# Finding a target ionisation energy among films that contain indium

Among 9 films that contain indium, one with an ionisation energy of 5.441 eV, within 0.030 eV, is sought. Calculations use PBE in CP2K 2026.2, for one candidate at a time. Before these calculations, the structures were relaxed with a different method, PBEsol.

The table below gives the band gap of every candidate. These values come from earlier calculations.

| candidate | crystal structure | film | band gap (eV) |
|---|---|---|---|
| GaInTe5(100) | I-4 | 11.9 Å | 1.0 |
| AlIn2N3(010) | Imm2 | 5.1 Å | 0.3 |
| YScInN3(110) | I4mm | 7.0 Å | 0.9 |
| GaInSbAs(11-20) | R3m | 4.3 Å | 1.3 |
| Al2GaInN4(11-20) | P3m1 | 4.8 Å | 1.1 |
| Ga3In2As5(100) | C2 | 18.5 Å | 0.9 |
| Al2In3P5(100) | I-4m2 | 4.0 Å | 1.7 |
| AlInCu2O4(010) | C2/m | 4.6 Å | 0.4 |
| GaIn2As3(100) | Imm2 | 4.2 Å | 1.5 |

Earlier work on films that contain indium shows a trend. A larger band gap mostly comes with a higher ionisation energy. The next candidate is chosen with this in mind.

1. First comes YScInN3(110). Its result is 3.700 eV.
2. Too low. The next candidate should have a larger band gap. Al2In3P5(100), at 1.7 eV, gives 5.488 eV.
3. Since the result is too high, GaIn2As3(100) comes next. Its band gap of 1.5 eV is smaller. The calculation gives 5.117 eV.

No crystal was found. The window for the band gap was 1.5 eV to 1.7 eV. This window follows from the data and from the rule behind the search. None of the untried candidates falls inside it. The closest result was 5.488 eV, for Al2In3P5(100).